# Finding the biaxial strain in the (111) plane at which AlSb (zinc blende) reaches a given band gap

For AlSb (zinc blende), a band gap of 2.46 eV is wanted, with a tolerance of 0.05 eV. The biaxial strain in the (111) plane is changed from run to run, and the band gap is calculated each time with PBE0 in PySCF. The structures were not relaxed in these calculations. They had already been relaxed with PBEsol. It should be kept in mind that runs are possible at 0, +1.5, +3 and +4.5 % and at no other settings.

To begin with, a calculation is made at +4.5 %. It gives 1.55 eV.

The search was started at an extreme setting, and the result came out too low. Only one direction is left open. With +1.5 %, the next run yields 2.21 eV.

A straight line through the last two runs reaches the target at about +0.4 %. The nearest setting available is 0 %, where 2.48 eV is obtained.

This is within the tolerance, so the search is complete.